Goal: the strain along [010] under uniaxial stress where MgSnO2 (P2_1/m)'s uniaxial stress comes to 0.22 GPa, within 0.05 GPa. Calculations are done with revPBE+D3(BJ) in SIESTA. We can run the calculation at -1, -0.5, +0.5 and +1 % only.

Start at −0.5 %. The result is −0.31 GPa.

At this point the value is too low. The next setting follows from a known fact: more stretching needs more tensile stress. So we take +0.5 %. This gives 0.25 GPa.

The value lies within the tolerance, so we stop.

To hit 0.22 GPa exactly, interpolation suggests a setting of about +0.446 %.